# Finding the strain along [001] under uniaxial stress that gave LaScNb2O8 (I-4) a set transverse strain

Calculations with MACE-MPA-0 in MACE were used to find the strain along [001] under uniaxial stress that brought the transverse strain of LaScNb2O8 (I-4) to −0.31 %, within 0.07 %. Runs were possible only at -3, -1.5, +1.5 and +3 %.

A first calculation at −3 % gave 0.79 %.

Result too high. Because a crystal that is stretched in one direction usually shrinks across it, the search moved to +1.5 %, which returned −0.33 %.

The search ended here, since the result was inside the tolerance. Total: two runs.